Calculations with VASP at the PBE level are used to find the pressure at which FePtSb (P-62m) has a net spin moment per atom of 0.785 μB ± 0.005 μB. Runs exist for 0, 2, 4 and 6 GPa only. Other settings are not covered.

The first run, at 2 GPa, gives 0.861 μB.

This is too high. A single run does not show which direction lowers the value, so a second run is made at 0 GPa. It gives 0.883 μB.

Reversing direction, the run at 6 GPa gives 0.788 μB.

That lies within the tolerance, so no further runs are made.

For reference, the complete list of runs follows, ordered by time of execution.

| pressure (GPa) | net moment per atom (μB) |
|---|---|
| 2 | 0.861 |
| 0 | 0.883 |
| 6 | 0.788 |